Targeting a given maximum zone-centre phonon frequency without LO shift within crystals that contain titanium

Calculations with PBEsol in the unnamed plane-wave code were performed for one candidate at a time, to identify which of 10 crystals that contain titanium has a maximum zone-centre phonon frequency without LO shift of 339 cm⁻¹ within 20 cm⁻¹.

For each candidate, the volume per atom is available from earlier calculations and is given in the following table.

| candidate | structure | volume per atom (Å³) |
|---|---|---|
| TiPtMo2 | P4_2/mmc | 15.3 |
| TiTaNb2C4 | P4/mmm | 10.7 |
| Ti3N2 | R-3m | 10.9 |
| HfTiN | Cmmm | 13.5 |
| TiNbRuMo | F-43m | 15.2 |
| Ti2VC3 | P-3m1 | 9.5 |
| TiNb2CN2 | I4/mmm | 10.4 |
| TiAlCu2 | P4mm | 13.4 |
| TiAl2W3C2 | P3m1 | 13.1 |
| TiGeO4 | I4_1/a | 9.4 |

Earlier results for crystals that contain titanium show that those with a larger volume per atom mostly have a lower maximum zone-centre phonon frequency without LO shift. This trend guided the choice of candidates.

The first candidate is Ti2VC3, with a maximum zone-centre phonon frequency without LO shift of 702 cm⁻¹. To lower the result, a candidate with a larger volume per atom was selected: HfTiN, with 13.5 Å³. It gives 615 cm⁻¹. This is above the target, so a crystal with a larger volume per atom was chosen next: TiPtMo2, whose volume per atom is 15.3 Å³. It gives 346 cm⁻¹. This crystal is the one sought, and the search ends after three runs.